# A target volume per atom among crystals of the CdI2 type

Among 13 crystals of the CdI2 type, we look for one whose volume per atom is 27.1 Å³, to within 0.6 Å³. Each candidate is calculated in turn with SCAN+rVV10, using VASP.

The following table lists the known mean atomic mass of every candidate.

| candidate | mean atomic mass (u) |
|---|---|
| PtO2 | 76 |
| GeTe2 | 109 |
| CrTe2 | 102 |
| PtSe2 | 118 |
| VTe2 | 102 |
| SiTe2 | 94 |
| CoCl2 | 43 |
| SnS2 | 61 |
| NiO2 | 30 |
| PdO2 | 46 |
| PtS2 | 86 |
| ZrS2 | 52 |
| HfS2 | 81 |

Within crystals of the CdI2 type, earlier results show a higher mean atomic mass mostly paired with a larger volume per atom, and this is what guides the choice here. We begin with ZrS2 and obtain 22.9 Å³. The value falls short, so we pick HfS2, whose mean atomic mass is higher at 81 u. It yields 22.1 Å³. Against expectation, HfS2 ends up further from the target. The mean atomic mass is a guide, not a law, and the search continues. Since the value is too low, the next candidate is CrTe2, with a higher mean atomic mass of 102 u. Its result is 25.8 Å³. A straight line through the last two results puts the target at a mean atomic mass of about 109 u. Of the remaining candidates, GeTe2 comes nearest, at 109 u, and it gives 26.7 Å³. With this, the crystal that matches the target of 27.1 Å³ has been found.